Crystals of space group Amm2 screened for a target minimum direct gap

Among 12 crystals of space group Amm2, the task is to find one with a minimum direct gap of 1.18 eV, within 0.08 eV. The minimum direct gap is calculated with PBE+D3(BJ) in GPAW, one candidate at a time.

From earlier calculations, the formation energy is already known for each candidate. The values are as follows.

| candidate | formation energy (eV/atom) |
|---|---|
| InB7N8 | -0.74 |
| InB5N6 | -0.52 |
| MgCd3S4 | -0.90 |
| Ir2Br5Cl | -0.43 |
| ZnCd2SnO4 | -1.05 |
| MgPbO2 | -1.60 |
| AlB5N6 | -0.98 |
| Sb2Br5Cl | -0.82 |
| MgZn3S4 | -1.03 |
| MoSiN2F4 | -1.82 |
| MgHg3S4 | -0.56 |
| Bi4BrCl3O4 | -1.36 |

Earlier results for crystals of space group Amm2 show that those with a higher formation energy mostly have a smaller minimum direct gap. This guides the choice of candidates. A first calculation for Sb2Br5Cl gives a minimum direct gap of 2.87 eV. Since the value is too high, the next choice is Ir2Br5Cl, with a higher formation energy of -0.43 eV/atom. The result is 1.16 eV. This crystal meets the requirement, and the search ends here.